**Search over strain along [1-100] under uniaxial stress for a target volume per atom in GaN (wurtzite)**

Which strain along [1-100] under uniaxial stress gives GaN (wurtzite) a volume per atom of 11.59 Å³, within 0.01 Å³? Runs with Stillinger-Weber in LAMMPS are used to find it. Runs are available only at -1, 0, +1 and +2 %.

Run one is at 0 % and gives 11.48 Å³. So far the result is too low. Because stretching a crystal usually gives it more volume, the search moved to +2 %. That run gave 11.59 Å³. The search finished after two runs. The last result is within the tolerance.